## Tuning the mean nearest-neighbour distance of SiSn (P6_3mc) by pressure

Calculations with PBEsol in Quantum ESPRESSO are used to find the pressure at which the mean nearest-neighbour distance of SiSn (P6_3mc) comes to 2.5051 Å, to within 0.0040 Å. Calculations are available only at 0, 2, 4, 6 and 8 GPa.

Initially, a run is made at 4 GPa. It returns 2.5448 Å. Because pressure usually brings the atoms closer together, a value that is too high points to 8 GPa as the next setting. This run gives 2.5065 Å. The value is thus close enough to the target of 2.5051 Å, and the search concludes.